I ask which of 12 crystals of space group P4/mmm that contain oxygen has a mean nearest-neighbour distance of 2.23 Å, within 0.01 Å, and calculate the mean nearest-neighbour distance one candidate at a time with PET-MAD-S 1.6 in UPET 0.3.1. I use the known mean atomic mass of the candidates, given below, to guide the search.

```
candidate  mean atomic mass (u)
NaLaTi2O6                 35.36
BaZr2SnO6                 53.45
Li4SO                     12.64
WGeO4                     53.41
MoTe2O9                   41.26
HfSnPb2O6                 80.76
CsLaNb2O7                 51.78
CaCuO2                    33.91
Na2TiCrO6                 24.18
W2SeO9                    49.22
BaSrHf2O6                 67.79
Ba2TiMoO6                 51.45
```

Earlier results for crystals of space group P4/mmm that contain oxygen show that those with a higher mean atomic mass mostly have a larger mean nearest-neighbour distance. I use this trend to guide the choice of the next candidate. I begin with Ba2TiMoO6 and find a mean nearest-neighbour distance of 2.16 Å. With the result below the target, I move to BaSrHf2O6, whose mean atomic mass of 67.79 u is higher. The calculation gives 2.23 Å. This crystal matches the target of 2.23 Å within the tolerance, so it is the one I was looking for. The search took two runs.